This record follows a search for the share of Ge replaced by C that brings the volume per atom of SiGe (zinc blende) to 12.7 Å³, within 0.5 Å³. All runs used SCAN in VASP. Calculations are available only at the following settings: 0, 25, 50, 75 and 100 %.

At 0 %, the first run gives 21.1 Å³. With the first run at the edge of the range and its value too high, there is just one direction left. We continue with 50 % and obtain 15.0 Å³. A straight line through the two latest points meets the target at roughly 69 %, so the next run is at the nearest available setting, 75 %. It yields 12.6 Å³. Since this is within the tolerance, the search is complete.